Using UPET with PET-MAD-S 1.6, we change the biaxial strain in the (001) plane for GeSnO4 (P2_1/c) until its strain normal to the plane lies within 0.10 % of 1.18 %. Only -1.6, -0.8, +0.8 and +1.6 % are available as settings for the runs.

The first run, at −0.8 %, gives 0.59 %. The current result is too low. Because a crystal that is stretched in a plane usually gets thinner across it, the step goes to −1.6 %. It gives 1.19 %. The result is close enough to 1.18 %, and the search ends here. Exactly 1.18 % would require about −1.587 %, by interpolation between the runs.